Search over share of As replaced by Sb for a set volume per atom in In2AsP (P3m1)

PBEsol calculations in the unnamed code are used to find the share of As replaced by Sb that gives In2AsP (P3m1) a volume per atom of 29.7 Å³. A result within 0.2 Å³ counts as a match. Calculations can be run at 0, 33.3, 66.7 and 100 % and at no other settings.

Starting at 0 % gives a value of 26.7 Å³. An extreme setting was tried first. The value it gave was too low. Only one direction is left open. With 66.7 %, the value is 28.7 Å³. The direction was right, the distance too short. A run at 100 % gives 29.8 Å³. The result meets the target within the tolerance. No further runs are needed.